Target: band gap equal to 3.4 eV within 0.1 eV, among 11 crystals that contain magnesium. Method PBEsol, code SIESTA, one candidate per run. Structures were not relaxed at this level but taken from an r2SCAN relaxation.

For guidance, the known mean atomic mass of every candidate is listed below.

```
candidate           mean atomic mass (u)
Mg4ZnCd2O7 (Cm)                     35.7
Ba2MgMoO6 (Fm-3m)                   49.1
Mg4Zn3O7 (C2/m)                     29.0
Mg2As2O7 (C2/m)                     28.2
Lu2MgTiO6 (P4/mmm)                  51.8
Li3MgCd4 (P-4m2)                    61.8
Mg4Ga2Ag2Se7S (Pm)                  64.8
Mg2CrMoN4 (P-6m2)                   31.6
BaMgGa (P4/nmm)                     77.1
MgMoN2 (P6_3/mmc)                   37.1
Mg4Hg2SeS5 (P3m1)                   61.5
```

Previous results for crystals that contain magnesium say that a higher mean atomic mass mostly means a smaller band gap, at least within this group. The search relies on that.

The first run, for Li3MgCd4, gives 0.0 eV. The result is too low. Mg2As2O7, whose mean atomic mass is 28.2 u and so lower, gives 3.3 eV. That is close enough to 3.4 eV to be within the tolerance, so this crystal is the one sought.